Our question: among 10 niobium vacancies in crystals that contain phosphorus, which one has a defect formation energy of 2.86 eV, to within 0.03 eV? Each candidate is calculated separately with PET-OMat-S in UPET 0.3.1.

Before we start, it helps to look at the maximum shift of a host atom of each candidate, which is known from earlier calculations.

| candidate | crystal structure | defect | max. shift of a host atom (Å) |
|---|---|---|---|
| TaNb2P3 | Cm | Nb vacancy (site 4 of 4), cell of 35 atoms | 0.066 |
| NbPS | Immm | Nb vacancy, cell of 29 atoms | 0.096 |
| Ta2Nb4AsP5 | Cm | Nb vacancy (site 2 of 4), cell of 35 atoms | 0.048 |
| TaNb3AsP3 | Pmm2 | Nb vacancy (next to 4 As and 2 P), cell of 31 atoms | 0.084 |
| Nb2AsP | Imm2 | Nb vacancy (next to 2 As and 4 P), cell of 35 atoms | 0.093 |
| NbP | I4_1md | Nb vacancy, cell of 35 atoms | 0.057 |
| TaNb3P4 | Pm | Nb vacancy (site 2 of 3), cell of 31 atoms | 1.153 |
| Nb2PC | P6_3/mmc | Nb vacancy, cell of 31 atoms | 0.086 |
| Nb4CoP | P4/mcc | Nb vacancy, cell of 23 atoms | 0.129 |
| TaNbP2 | Imm2 | Nb vacancy, cell of 35 atoms | 0.065 |

Among niobium vacancies in crystals that contain phosphorus, earlier results show that the defect formation energy is mostly lower when the maximum shift of a host atom is larger. This guides our choice of candidate.

1. First up is the Nb vacancy in Nb2AsP, for which we obtain 3.19 eV.
2. The result is above the target. Following the rule of thumb, we move to a larger maximum shift of a host atom and choose the Nb vacancy in NbPS (0.096 Å), which gives 3.11 eV.
3. To bring the value down toward the target, we try the Nb vacancy in Nb4CoP, with a larger maximum shift of a host atom of 0.129 Å. The result is 2.86 eV.

We are now close enough to the target of 2.86 eV, and this crystal is the one we wanted.